### Control of the band gap of ZrGeO4 (I4_1/a) by the pressure

We ask at which pressure the band gap of ZrGeO4 (I4_1/a) reaches 4.112 eV within 0.020 eV, and answer this with PBEsol calculations in VASP 6.6.1. We compute this quantity only at 0, 5, 10 and 15 GPa.

We start at 0 GPa and obtain 3.907 eV.

Because the first run sits at an extreme setting and its value falls short of the target, every remaining candidate lies on one side. The next run uses 10 GPa and yields 4.121 eV.

This run satisfies the tolerance and completes the search.